# Screening of crystals of space group Pbam that contain boron for a target formation energy

Among 14 crystals of space group Pbam that contain boron, we seek a crystal whose formation energy equals −0.394 eV/atom to within 0.020 eV/atom. Candidates are calculated one after the other with PBE+U, using VASP. From earlier calculations, the volume per atom of the candidates is as follows.

| candidate | volume per atom (Å³) |
|---|---|
| Gd4B2C3 | 18.2 |
| GdVB4 | 10.2 |
| Gd2PtB10 | 10.5 |
| GdReB4 | 10.6 |
| EuB2C | 12.1 |
| GdFeB4 | 9.7 |
| GdRuB4 | 10.4 |
| Gd2Ho2B2C3 | 17.1 |
| GdCrB3C | 9.6 |
| GdOsB4 | 10.4 |
| GdTiB3C | 10.3 |
| Gd2NiB10 | 9.9 |
| Gd2Dy2B5 | 18.7 |
| Gd2Rh2Ru3B4 | 13.0 |

Within crystals of space group Pbam that contain boron, those with a larger volume per atom have in earlier results mostly shown a higher formation energy. The next candidate is chosen with this in mind.

The first calculation, for GdReB4, yields a formation energy of −0.539 eV/atom. Too low a result calls for a larger volume per atom. The candidate Gd2Rh2Ru3B4, at 13.0 Å³, gives −0.396 eV/atom. This is the crystal that was looked for, and the search stops here.